**The Young's modulus of crystals of the Cu3Au type and the choice of one crystal to match a target**

Using EAM in LAMMPS 22 Jul 2025, we calculated the Young's modulus of one candidate at a time, looking among 11 crystals of the Cu3Au type for a value of 99.8 GPa within 5.0 GPa. Before the search, we gathered the volume per atom of each candidate from earlier calculations:

| candidate | volume per atom (Å³) |
|---|---|
| Ag3Au | 16.814 |
| AgAu3 | 16.802 |
| Ni3Cu | 11.124 |
| NiCu3 | 11.609 |
| Ag3Pb | 20.309 |
| Cu3Pt | 11.799 |
| Au3Pd | 16.392 |
| AlCo3 | 9.796 |
| CoPt3 | 13.949 |
| Ag3Pd | 16.342 |
| Pd3Pt | 14.627 |

Earlier data on crystals of the Cu3Au type showed a larger volume per atom mostly paired with a lower Young's modulus. The next candidate was chosen with this in mind.

1. The first candidate was AlCo3, whose Young's modulus came out as 389.4 GPa.
2. The last value exceeded the target, so Ag3Pb, with its larger volume per atom of 20.309 Å³, was calculated next, giving 48.5 GPa.
3. The value lay below the target, so the search moved to a smaller volume per atom. For Ag3Au, with 16.814 Å³, the calculation gave 93.4 GPa.
4. According to a straight line through the two latest points, the target corresponded to a volume per atom near 16.316 Å³. We chose Ag3Pd, whose volume per atom of 16.342 Å³ came closest, and obtained 99.2 GPa.

With the value inside the tolerance around the target of 99.8 GPa, this crystal was the answer, found after four runs.